The target is a volume per atom of 11.317 Å³, within 0.600 Å³. The candidates are 10 crystals of three elements. One candidate at a time is calculated with LDA in SIESTA.

The mean atomic mass of each candidate is already known. The table lists it.

```
candidate,mean atomic mass (u)
LiCo2Si (Heusler),38.22
SrPbS2 (P4/mmm),89.73
SnPbO2 (P2_1/m),89.48
Nb6AlBi (Pm-3),99.17
Ga2TeSe (R3m),86.50
ZrWS4 (P-6m2),67.22
Ti3SiC2 (P6_3/mmc),32.62
YScN2 (C2/m),40.47
KMgF3 (cubic perovskite),24.08
InBN2 (P-6m2),38.41
```

Earlier results for crystals of three elements show a trend. Those with a higher mean atomic mass mostly have a larger volume per atom. This guides the choice of candidate.

Candidate one is YScN2. The calculated value is 12.512 Å³. The target is lower. Hence Ti3SiC2 is tried, whose mean atomic mass is lower at 32.62 u. Its value is 11.551 Å³. This crystal is the one that was looked for.